## Matching a target Debye temperature among crystals of four elements

Target: a Debye temperature of 290 K, within 10 K. Candidates: 14 crystals of four elements. Method: PBEsol in VASP 6.6.1, one calculation per candidate. For every candidate, earlier calculations provide the volume per atom, listed below.

```
candidate	structure	volume per atom (Å³)
Al2Ga2InAs5	R3m	23.9
Zn2Cd2TeS3	R3m	23.9
Zn2HgTe2S	P3m1	27.1
NiPtSiGe	Pmc2_1	14.0
Li2TiWO6	R3	10.5
BaHf2SnO6	P4/mmm	14.0
AlGaIn2S6	R3	19.6
In3AuP2Te2	P-4m2	28.9
Sc2GaInN4	R-3m	11.1
Mg2ZnCdSe4	R-3m	20.4
Ga4B2Sb3As3	P3m1	22.4
Cs2CdPbF6	Fm-3m	19.9
TiGe3N4O2	P1	14.6
NbAlCoCu	P4mm	13.0
```

Among crystals of four elements, a larger volume per atom has mostly gone with a lower Debye temperature in earlier results. That is used here to pick candidates.

1. We start with AlGaIn2S6. Its Debye temperature comes out at 326 K.
2. Above target. Next is Mg2ZnCdSe4, chosen for its larger volume per atom (20.4 Å³), and it gives 295 K.

That is a match, which ends the search after two runs.